### Al3As2P (P3m1): adjusting biaxial strain in the (0001) plane to reach a given density

Using tblite at the GFN1-xTB level, we searched for the biaxial strain in the (0001) plane giving Al3As2P (P3m1) a density of 3.26 g/cm³, within 0.01 g/cm³. The settings open to us are limited to -2.4, -1.2, 0, +1.2 and +2.4 %.

We started at 0 %, which gives 3.37 g/cm³. The value so far is too high. Since stretching a crystal usually lowers its density, the next run uses +2.4 %, which gives 3.26 g/cm³. Close enough to 3.26 g/cm³, so the search is complete.